## Selecting a crystal from crystals that contain phosphorus by its transverse speed of sound

Among 9 crystals that contain phosphorus, the workflow searches for one with a transverse speed of sound of 2.6 km/s within 0.1 km/s. The transverse speed of sound is obtained from PET-OMat-S calculations in UPET 0.3.1, one candidate at a time.

For each candidate, the mean nearest-neighbour distance is already known from previous calculations and is listed below.

```
candidate,structure,mean nearest-neighbour distance (Å)
Cd2Ge2BiAs2P,C2,2.508
TaNb2P3,P2/m,2.500
Ga2InAsP2,P3m1,2.423
Li2TaPO6,R3,1.804
AlIn4As2P3,R3m,2.553
TiNbPC,R3m,2.289
WP,WC type,2.466
WP2O8,Pnnm,1.574
Al6PN5,Cm,1.939
```

The choice of candidates is guided by earlier results for crystals that contain phosphorus: there, a larger mean nearest-neighbour distance mostly comes with a lower transverse speed of sound.

For the first candidate, Al6PN5, the calculation gives 5.4 km/s. The result is above the target. The search therefore moves to a crystal with a larger mean nearest-neighbour distance, AlIn4As2P3 (2.553 Å), which gives 2.6 km/s. This value matches 2.6 km/s within the tolerance, so this crystal is the one that was looked for.